# Adjustment of the minimum direct gap of Al4C3 (R-3m) by variation of biaxial strain in the (10-10) plane

At which biaxial strain in the (10-10) plane does Al4C3 (R-3m) attain a minimum direct gap of 3.15 eV, within 0.01 eV? The question was addressed by a series of DD-r2SCANH calculations in VASP. All structures were relaxed beforehand with r2SCAN, and these geometries were kept for the present calculations. Only the settings -3, -2, -1 and 0 % can be used for the runs.

An initial calculation at -3 % resulted in 2.94 eV.
The first run was made at the extreme end of the available settings, and its result was too low. Only settings on one side therefore remain, and -1 % was taken next. It gave 3.09 eV.
From a straight line through the last two points, the target is expected at approximately -0.2 %, so the nearest available setting, 0 %, was used next, giving 3.15 eV.
With this result inside the tolerance, the search was concluded after three runs.